Finding the share of Sb replaced by P for a target lattice parameter a in GaInSb2 (P-4m2)

Target: a lattice parameter a of 4.289 Å ± 0.020 Å for GaInSb2 (P-4m2), by adjusting the share of Sb replaced by P. Calculations: PET-MAD-S 1.6, UPET 0.3.1. Runs are restricted to 0, 25, 50, 75 and 100 %, and no other settings can be requested.

We start at 75 % and obtain 4.114 Å. The value is too low. With a single point the direction is unclear, so we try 50 %, which gives 4.238 Å. The last step went the right way but not far enough, so the next run is at 0 %. It gives 4.474 Å. Since 0 % and 50 % bracket the target, we try 25 %, between them, and get 4.351 Å. No setting reaches the target. 25 % and 50 % are neighbouring settings whose results bracket 4.289 Å, but neither lies within the tolerance. The closer one is 50 %, with 4.238 Å. A straight line between the two results reaches the target at about 39 %.